**Identification of a crystal with a given volume per atom among crystals of space group Cm**

The aim was to identify, among 8 crystals of space group Cm, a crystal whose volume per atom equals 20.5 Å³ to within 0.6 Å³. Calculations at the PET-OMAD-S level were run with UPET 0.3.1 for one candidate at a time.

The mean atomic mass was available for every candidate in advance and is tabulated below.

```
candidate,mean atomic mass (u)
ZrCu,77
Al7InN8,26
Zn3SeS2,57
Y3AlGaIn3N8,51
Ga3InBiSb2P,101
In2CdSnAs3P,90
Zr3HfSi8,56
Nb4AsP3,67
```

Among crystals of space group Cm, a higher mean atomic mass has mostly been found together with a larger volume per atom in earlier results. The choice of the next candidate is guided by this. The search was started with Al7InN8. Its volume per atom was found to be 11.0 Å³. The value falls short of the target. Accordingly, Zn3SeS2, whose mean atomic mass is higher at 57 u, was calculated next and yielded 20.2 Å³. The target of 20.5 Å³ is thus met within the tolerance, and the search is concluded after two runs.